Selecting one of the crystals of space group P-43m by its band gap

This section searches 13 crystals of space group P-43m for a band gap of 1.094 eV, with a tolerance of 0.100 eV. The band gap is calculated for each candidate in turn, with revTPSS in VASP. Earlier calculations provide the mean nearest-neighbour distance for all candidates, shown in the table.

<table>
<tr><th>candidate</th><th>mean nearest-neighbour distance (Å)</th></tr>
<tr><td>Ge5Sn3</td><td>2.5669</td></tr>
<tr><td>AlB3As4</td><td>2.1618</td></tr>
<tr><td>VCu3S4</td><td>2.2480</td></tr>
<tr><td>Hf3TiO8</td><td>2.0025</td></tr>
<tr><td>Si3Ge4Sn</td><td>2.4525</td></tr>
<tr><td>Nb4Co4SiGe3</td><td>2.4243</td></tr>
<tr><td>GaIn3Sb4</td><td>2.7403</td></tr>
<tr><td>InB3P4</td><td>2.0976</td></tr>
<tr><td>SiSn7</td><td>2.7144</td></tr>
<tr><td>TiSi3Ge4</td><td>2.4375</td></tr>
<tr><td>In4Sb3P</td><td>2.7003</td></tr>
<tr><td>GaAl3N4</td><td>1.9048</td></tr>
<tr><td>MgHg3Te4</td><td>2.8250</td></tr>
</table>

Among crystals of space group P-43m, a larger mean nearest-neighbour distance has mostly gone with a smaller band gap in earlier results, and the search uses this as a guide.

The first candidate is Ge5Sn3, with a band gap of 0.000 eV.

The result is below the target. The next candidate, VCu3S4, has a smaller mean nearest-neighbour distance of 2.2480 Å and gives 1.108 eV.

Since the value is within the tolerance, this crystal is the answer, and no further crystals need to be checked.